## Screening crystals of space group R3m by density

Target: a density of 4.659 g/cm³, tolerance 0.200 g/cm³, among 9 crystals of space group R3m. The calculations use PET-MAD-S 1.6 in UPET and treat one candidate at a time. The table gives the known mean atomic mass of each candidate.

```
candidate	mean atomic mass (u)
Hf2Mo2C3	83.56
Al3GaAsP3	39.81
AlInP2	50.94
TiSi2N4	22.87
MgCd3HgTe5	120.01
Al2In3As5	77.30
MgCdSe2	73.66
HfNb2VC4	57.91
Al3Ga4As4P3	53.75
```

For crystals of space group R3m, earlier results link a higher mean atomic mass to a higher density in most cases. The search uses this to pick candidates.

We start with AlInP2. Its density comes out as 3.672 g/cm³. That is too low, so the next candidate has a higher mean atomic mass: HfNb2VC4, at 57.91 u. It gives 8.770 g/cm³. The linear estimate from the last two results is a mean atomic mass of about 52.29 u. The nearest remaining candidate is Al3Ga4As4P3, at 53.75 u, which gives 4.101 g/cm³. No candidate is left to try in the range that matters. The rule guiding the search, together with the results so far, puts the mean atomic mass of the wanted crystal between 53.75 u and 57.91 u. The closest value so far is 4.101 g/cm³, for Al3Ga4As4P3. The search ends here.